Using UPET with PET-MAD-S 1.6, the maximum zone-centre phonon frequency without LO shift is calculated for one candidate at a time, to find which of 16 crystals of space group Pm-3m has a value of 165.9 cm⁻¹, within 20.0 cm⁻¹. The table below lists the bulk modulus of each candidate, taken from earlier calculations.

| candidate | bulk modulus (GPa) |
|---|---|
| Lu4PN3 | 140.78 |
| BaSr3F8 | 69.03 |
| Ba3CdF8 | 66.82 |
| Mg3GaP | 45.34 |
| Hf3TaC4 | 235.81 |
| Ti3TaC4 | 246.54 |
| La3ScN | 47.83 |
| Sc3AgN | 119.43 |
| Ta3NbC4 | 252.05 |
| ZrHf3N4 | 225.12 |
| La4SbAs3 | 57.15 |
| ScZn3B | 91.39 |
| Hf4BC3 | 198.95 |
| Y3CdN | 91.76 |
| Ca3NF3 | 82.23 |
| La3YC | 35.79 |

The choice of candidates was guided by a trend seen in earlier results for crystals of space group Pm-3m: those with a higher bulk modulus mostly have a higher maximum zone-centre phonon frequency without LO shift.

1. Ca3NF3 is calculated first, with a result of 377.9 cm⁻¹.
2. The value is too high. The next choice is therefore La3YC, which has a lower bulk modulus of 35.79 GPa, and its result is 162.9 cm⁻¹.

This is within the tolerance of the target, so this crystal is the one that was looked for.